This entry searches for the biaxial strain in the (0001) plane at which ZnCdO2 (P3m1) has a minimum optical phonon frequency of 66.57 cm⁻¹, within 0.60 cm⁻¹. All runs use PBEsol in VASP. Runs are available only at -2, -1, 0, +1 and +2 %.

Run 1 at +2 % gives 69.82 cm⁻¹. The first run sat at an extreme setting and came out too high. That leaves settings on one side only. +1 % is next. It gives 66.74 cm⁻¹. That is close enough to 66.57 cm⁻¹. Search done after two runs.